Search over share of Ti replaced by V for a set formation energy in TiO2 (Pbca)

Runs with PBEsol in the unnamed plane-wave code are used to pin down the share of Ti replaced by V at which the formation energy of TiO2 (Pbca) equals -2.99 eV/atom, to within 0.06 eV/atom. For reference, the available settings are 0, 37.5, 50, 87.5 and 100 %, and no others.

Starting at 100 %, the result is -2.42 eV/atom. As the opening run used the end-most setting and the result was too high, the search can only go one way from here. 87.5 % gave -2.50 eV/atom. On a straight line through the last two results, the target would lie at about 11 %. The nearest setting to hand is 0 %. It gives -3.13 eV/atom. Drawing a straight line through the last two points puts the target near 19 %. We run the nearest available setting, 37.5 %, and get -2.84 eV/atom. No setting hits the target. 0 % and 37.5 % are neighbours and -2.99 eV/atom lies between their results, but neither is within the tolerance. Closest is 0 % at -3.13 eV/atom. A straight line between the two reaches -2.99 eV/atom at about 18 %.